### Which strain along [11-20] under uniaxial stress sets the minimum direct gap of GaS (R-3m) to a given value

The aim is the strain along [11-20] under uniaxial stress at which GaS (R-3m) has a minimum direct gap of 1.965 eV (tolerance 0.020 eV). Runs were done with r2SCAN+D3(BJ) in VASP. Only -1.2, 0, +1.2 and +2.4 % can be run, and nothing in between.

A first run at 0 % yields 2.093 eV. The value is above target. To find the direction, a second run at +1.2 % gives 1.977 eV. The target was 1.965 eV, and this result is within the tolerance, which ends the search.